### Search over thickness of a film with (11-20) faces for a target electron affinity in GaIn3N4 (R3m)

Sought here is the thickness of a film with (11-20) faces that gives GaIn3N4 (R3m) an electron affinity of 4.66 eV within 0.02 eV. The values come from PBEsol in the unnamed plane-wave code. Sampling is restricted to 3.4, 5.2, 6.9 and 8.6 Å, with nothing in between.

The search begins at 3.4 Å, with a result of 4.26 eV. Too low: that was the outcome of the first run, made at the end of the available range. With the search now confined to one side, 6.9 Å is tried next and gives 4.65 eV. The target of 4.66 eV is met within the tolerance, and the search is complete after two runs.